# Screening crystals that contain arsenic for a target density

The target is a density of 2.72 g/cm³, within 0.09 g/cm³, among 9 crystals that contain arsenic. The density is obtained for one candidate at a time from MACE-MPA-0 calculations in MACE.

Prior to the search, the mean atomic mass of each candidate is known. These values are given below.

```
candidate         mean atomic mass (u)
LaGeAs (I-4m2)                      95
Ga5Sb2As3 (R3m)                     82
AlInAsP (P3m1)                      62
Al2Ga2As2PN (Cm)                    49
GaFeAs2O6 (R3m)                     37
SrCdAs2O7 (P-1)                     42
Al4AsP3 (Cm)                        34
Al5As2P3 (Imm2)                     38
Al3InAsP3 (Pmm2)                    45
```

In earlier results for crystals that contain arsenic, the mean atomic mass and the density mostly rise together: a higher mean atomic mass goes with a higher density. This is used to select candidates.

1. The search begins with Al5As2P3, which gives 2.89 g/cm³.
2. The result lies above the target. Moving to a lower mean atomic mass, the next candidate is Al4AsP3, at 34 u, and it gives 2.69 g/cm³.

This crystal is the one looked for, and no further candidates need to be examined.